Control of strain normal to the plane in MgCl2 (rutile) by biaxial strain in the (001) plane

We determine the biaxial strain in the (001) plane at which the strain normal to the plane of MgCl2 (rutile) reaches -0.85 % to within 0.20 %, using PBE+D3 calculations in CP2K 2026.2. The settings considered here are limited to -2, -1, +1 and +2 %.

A first run is performed at +2 % and gives -1.43 %. The present value is too low. Because a crystal that is stretched in a plane usually gets thinner across it, the appropriate next setting is +1 %, and this yields -0.74 %. Agreement with -0.85 % is thus achieved within the tolerance, concluding the search after two runs.